We searched 9 crystals that contain tantalum for one with a formation energy of -0.347 eV/atom (within 0.030 eV/atom). Candidates were calculated one after another with PET-OMat-S in UPET 0.3.1. The table below lists the mean nearest-neighbour distance of each candidate, taken from earlier calculations.

```
candidate,mean nearest-neighbour distance (Å)
Zr2TiTaN4 (P4/mmm),2.24
TiTa3NbC5 (Imm2),2.21
Ta2PtWSi2Ge2 (Pm),2.56
Ti2TaRu4Mo (P4/mmm),2.69
Ta4Nb4P7C (Imm2),2.46
Ta2Nb2WGe5 (R-3m),2.61
ScTaSn2 (Pmn2_1),2.84
HfTa4NbC6 (Cmmm),2.24
HfTi4Ta3Si8 (Pmm2),2.61
```

We used a trend from earlier results for crystals that contain tantalum: those with a larger mean nearest-neighbour distance mostly have a higher formation energy.

The search began with TiTa3NbC5. Its formation energy was -0.697 eV/atom.

Too low. The next candidate, Ta4Nb4P7C, had a larger mean nearest-neighbour distance of 2.46 Å and came out at -0.809 eV/atom.

Ta4Nb4P7C did not follow the rule of thumb: its result lay further from the target. The mean nearest-neighbour distance was not all that mattered, so we kept going. Since the result was too low, we chose Ti2TaRu4Mo, with a larger mean nearest-neighbour distance (2.69 Å). Its result was -0.350 eV/atom.

It was within the tolerance, so this crystal was the one sought and the search stopped.